We want to know at which pressure the maximum zone-centre phonon frequency without LO shift of AlCu2Au (Heusler) comes to 265.2 cm⁻¹, allowing a deviation of 1.0 cm⁻¹. Calculations with PBEsol in VASP give the answer. Calculations are available at 0, 2.5, 5 and 7.5 GPa and at no other settings.

At 0 GPa, the first run gives a value of 240.8 cm⁻¹. The first run was made at an extreme setting, and the result was below the target. This leaves settings on one side only. We therefore try 2.5 GPa next and obtain 249.8 cm⁻¹. From the last two runs, a linear estimate gives about 6.8 GPa. The run at 7.5 GPa, the nearest setting available, yields 265.5 cm⁻¹. This meets the tolerance, and the search finishes.